The goal is to find the strain along [010] under uniaxial stress that gives Ga3Sb2As (Imm2) a volume per atom of 26.38 Å³, within 0.01 Å³. Calculations with PET-OMAD-S in UPET 0.3.1 are used for this. We were limited to runs at -0.5, 0, +0.5 and +1 %.

The search begins at 0 %. Here the result is 26.45 Å³.

So far the result is too high. Since stretching a crystal usually gives it more volume, the next setting should be −0.5 %. The run with −0.5 % gives 26.38 Å³.

The target of 26.38 Å³ is met within the tolerance. The search took two runs.